### Selecting among crystals that contain titanium by bulk modulus

The aim is a crystal among 8 crystals that contain titanium whose bulk modulus is 173 GPa, within 7 GPa. The bulk modulus is obtained with PET-OMat-S in UPET for one candidate after another.

Earlier calculations give the mean nearest-neighbour distance for every candidate, as listed below.

```
candidate	structure	mean nearest-neighbour distance (Å)
TiAl6Mo	C2/m	2.69
TiAlWMo	F-43m	2.73
TiAl3	I4/mmm	2.71
TiTa2VC4	Pmmm	2.18
Ti4CN3	I4/mmm	2.12
Zr2Ti2CuAg	P4mm	2.81
TiZnNi2	Heusler	2.54
TiNb3N4	Pmm2	2.19
```

Earlier data on crystals that contain titanium show that the bulk modulus is mostly lower where the mean nearest-neighbour distance is larger. This holds for crystals that contain titanium and directs the search.

The search starts with TiNb3N4, which gives 299 GPa. Since the value is above the target, TiAl6Mo is chosen for its larger mean nearest-neighbour distance of 2.69 Å. Its result is 121 GPa. The last two results, joined by a straight line, point to a mean nearest-neighbour distance of about 2.54 Å. TiZnNi2, at 2.54 Å, is the closest left and gives 158 GPa. Over three runs, no crystal with the wanted mean nearest-neighbour distance was found. The rule guiding the search, together with the results, puts this value between 2.19 Å and 2.54 Å. None of the untried candidates lies in that interval. TiZnNi2 came closest, at 158 GPa.